**Crystals of space group I2_12_12_1: looking for a given minimum optical phonon frequency**

This search goes through 8 crystals of space group I2_12_12_1 to find one with a minimum optical phonon frequency of 65.45 cm⁻¹ within 1.00 cm⁻¹. Candidates are calculated one by one using PBEsol in GPAW.

We already know the mean atomic mass of all candidates. Here it is:

```
candidate  mean atomic mass (u)
MgSnAsP                   62.23
LiInSeS                   58.20
ZnSnAsP                   72.50
AlAgSeS                   61.47
LiGaSeS                   46.92
CdSnAsP                   84.25
ZnSiBiSb                 106.05
AlGaBiAs                  95.15
```

We can use a trend from earlier results here. For crystals of space group I2_12_12_1, those with a higher mean atomic mass mostly have a lower minimum optical phonon frequency. We start with AlGaBiAs, which gives 45.96 cm⁻¹. That is too low, so we move to a crystal with a lower mean atomic mass: ZnSnAsP, at 72.50 u. It gives 68.26 cm⁻¹. Since the result is too high, the next candidate should have a higher mean atomic mass. We take CdSnAsP (84.25 u) and get 47.47 cm⁻¹. After three runs, the search ends without a match. Going by the results so far and the rule we used to choose candidates, the crystal we want should have a mean atomic mass between 72.50 u and 84.25 u, but none of the untried candidates falls in that range. The closest result was the one for ZnSnAsP, at 68.26 cm⁻¹.